# Target minimum direct gap of GeC (R-3m) and the corresponding pressure

The aim is to establish, by LDA calculations in CP2K 2026.2, the pressure at which the minimum direct gap of GeC (R-3m) equals 1.058 eV to within 0.030 eV. Calculations can only be run at the following settings: 0, 1.5, 3, 4.5 and 6 GPa.

Starting at 1.5 GPa, the value obtained is 0.866 eV. This is too low, and a single run does not show which way to go, so a second run was made at 4.5 GPa. It gives 0.499 eV. Drawing a straight line through the two most recent results puts the target near -0.1 GPa. At 0 GPa, the closest available setting, the result is 1.052 eV. The value falls within tolerance, which concludes the search after three runs.